### Setting biaxial strain in the (111) plane so that AlN (rock salt) has the wanted in-plane stress

Search over biaxial strain in the (111) plane for AlN (rock salt): the in-plane stress should come to -10.818 GPa within 1.000 GPa. Calculations: PET-MAD-S 1.6, UPET. The available settings are -1.6, -0.8, +0.8 and +1.6 %, and no runs can be made at other values.

At -0.8 % the calculation gives -5.511 GPa. So far the result is too high. Because more stretching needs more tensile stress, the search moves to -1.6 %. The result there is -11.336 GPa. This is within the tolerance, so the search ends.